Using PBE+D3(BJ) in Quantum ESPRESSO, I searched for the biaxial strain in the (0001) plane at which the calculated density of AlGaSeS (P3m1) equals 3.631 g/cm³ to within 0.010 g/cm³. Calculations can be carried out only at the following settings: -1.2, 0, +1.2 and +2.4 %.

I began at +1.2 % and obtained 3.688 g/cm³.
It is known that stretching a crystal usually lowers its density. As my value so far was too high, I moved to +2.4 %, where the calculation gave 3.627 g/cm³.
The result agrees with the target within the tolerance, and the search was complete after two runs.